We want to find the biaxial strain in the (0001) plane at which Cs2TiGe3O9 (P6_3/m) has a mean nearest-neighbour distance of 1.938 Å, allowing a tolerance of 0.001 Å. The calculations use PET-MAD-S 1.6 in UPET. The calculations are restricted to the following settings: -1.5, -0.75, 0, +0.75 and +1.5 %.

We begin at 0 %, which yields 1.932 Å.

With the value too low, the choice of the next setting follows from the fact that stretching a crystal usually moves its atoms apart. Accordingly, +0.75 % is tried next, and it yields 1.938 Å.

Since this matches the target of 1.938 Å within the tolerance, no further runs are needed.